**Matching a desired shear modulus within a set of crystals of three elements**

The question here is which of 12 crystals of three elements has a shear modulus of 18 GPa, within 4 GPa. The shear modulus is calculated with PET-MAD-S 1.6 in UPET, one candidate at a time.

Earlier calculations provide the mean nearest-neighbour distance of each candidate, and we list these values here.

| candidate | structure | mean nearest-neighbour distance (Å) |
|---|---|---|
| TiSnS4 | Imma | 2.4703 |
| Si5PbC6 | Cm | 1.9089 |
| Ti2GaC | R-3m | 2.2875 |
| ZrPtSi2 | Pmn2_1 | 2.5699 |
| InB2Sb3 | Imm2 | 2.3784 |
| Ti5WC3 | Cm | 2.0922 |
| Mg4SnN4 | P-43m | 2.0808 |
| HfWC | P3m1 | 2.1848 |
| InWO3 | cubic perovskite | 2.1505 |
| ScInN2 | Pna2_1 | 2.1195 |
| Mg10InTl | C2 | 3.1561 |
| Cs3K2Cl5 | P4/mmm | 3.4275 |

In earlier results for crystals of three elements, the mean nearest-neighbour distance and the shear modulus mostly move in opposite directions, those with a larger mean nearest-neighbour distance having a lower shear modulus. We follow this trend in choosing. The first candidate is ZrPtSi2, and its shear modulus comes out as 66 GPa. Being above the target, this points to a larger mean nearest-neighbour distance, so we try Mg10InTl at 3.1561 Å. It yields 18 GPa. This crystal is the one we were looking for, found after two runs.